For ZrPbS (P4/nmm), we look for the biaxial strain in the (001) plane that gives a mean nearest-neighbour distance of 2.6533 Å, accepting a deviation of 0.0007 Å. The runs are done with GPAW at the PBEsol level. Each run must use one of the settings -4.5, -3, -1.5 and 0 %. Other settings are not available.

The starting point is 0 %, with a result of 2.6634 Å.

Known from physics: stretching a crystal usually moves its atoms apart. With the current value too high, the search moves to -1.5 % and obtains 2.6584 Å.

The last two runs, joined by a straight line, point to roughly -3.0 %. At -3 %, the nearest setting available, the result is 2.6538 Å.

The result is within the tolerance, which completes the search. In total we made three runs.

All of the runs discussed so far are gathered below, in the order in which they were made.

```
strain (%)  mean nearest-neighbour distance (Å)
0                                        2.6634
-1.5                                     2.6584
-3                                       2.6538
```